Which of 11 crystals that contain gallium has a formation energy of -1.800 eV/atom, within 0.040 eV/atom? The formation energy is calculated with PBE in the unnamed code, one candidate at a time. Previous calculations provide the following mean nearest-neighbour distance for the candidates.

```
candidate      structure  mean nearest-neighbour distance (Å)
AlGaPN              P3m1                               2.0626
Sc2Al3GaN6          C2/m                               2.0869
LiGaO2          P6_3/mmc                               1.8339
Al2GaAs3          Cmc2_1                               2.4782
YScGaN3             Imm2                               2.2123
Y2GaN3              P3m1                               2.1176
AlGa6InSb6As2       Imm2                               2.6252
Al3GaAsP3             Cm                               2.3923
Al3Ga2Sb2P3          R3m                               2.4448
Ga2SbP             F-43m                               2.4823
YGaIn2N4          I4/mmm                               2.1809
```

For crystals that contain gallium, earlier results link a larger mean nearest-neighbour distance to a higher formation energy in most cases. Candidates are chosen with this in mind.

The first candidate is Y2GaN3. Its formation energy comes out as -1.024 eV/atom. Too high. A crystal with a smaller mean nearest-neighbour distance is chosen, LiGaO2 (1.8339 Å), and gives -1.778 eV/atom. This crystal is the one sought, and the search stops after two runs.